Calculations with PBEsol in VASP were used to find the strain along [110] under uniaxial stress that brought the volume per atom of NbC (rock salt) to 10.97 Å³, within 0.01 Å³. Only the settings -1.2, 0, +1.2 and +2.4 % were available for runs.

The first run, at +2.4 %, gave 11.14 Å³.

Since the value was too high and stretching a crystal usually gives it more volume, the setting was moved to 0 %. That run gave 11.00 Å³.

Right direction, too short a step. Continued to −1.2 %: 10.93 Å³.

Neither −1.2 % nor 0 % gave a result within the tolerance, although the target of 10.97 Å³ fell between them and no setting lay between the two. The nearest result was 11.00 Å³, from 0 %. Interpolating linearly between them gave an estimate of about −0.5 %.

The full list of runs, in order of execution, is given below.

```
strain (%)  volume per atom (Å³)
2.4                        11.14
0                          11.00
−1.2                       10.93
```